For Ti (hcp), the aim is to locate the biaxial strain in the plane normal to [001] at which the pressure equals 2.2 GPa within 0.2 GPa. The runs below were done with r2SCAN in the unnamed plane-wave code. For this question the available runs cover -2.5, -2, -1.5, -1 and -0.5 % only.

Starting at -2.5 %, the calculation gives 3.9 GPa.

Given that stretching a crystal lowers the pressure in it, a result that is too high calls for a move toward -2 %. The run there gives 3.0 GPa.

A linear estimate from the last two results puts the target near -1.56 %, so the next run is at -1.5 %, the closest setting available, and gives 2.3 GPa.

The value is close enough to the target of 2.2 GPa, which ends the search after three runs.

For reference, every run mentioned so far appears below, in the sequence in which it was performed.

| strain (%) | pressure (GPa) |
|---|---|
| -2.5 | 3.9 |
| -2 | 3.0 |
| -1.5 | 2.3 |